So, for MnSb (NiAs type): which biaxial strain in the (0001) plane brings its mean nearest-neighbour distance to 2.714 Å, to within 0.003 Å? We'll work it out with PBE, using VASP 6.6.1. We can only run it at -2, -1, 0, +1 and +2 %, so those are the settings to pick from.

We start at 0 % and get 2.747 Å. So far the result is too high. The physics helps here: stretching a crystal usually moves its atoms apart. Following that, we pick −1 %, which comes out at 2.731 Å. If you draw a straight line through the last two points, it reaches the target near −2.1 %. So we go to −2 %, the closest available, and get 2.715 Å. This is close enough to 2.714 Å, within the tolerance, so the search is done after three runs.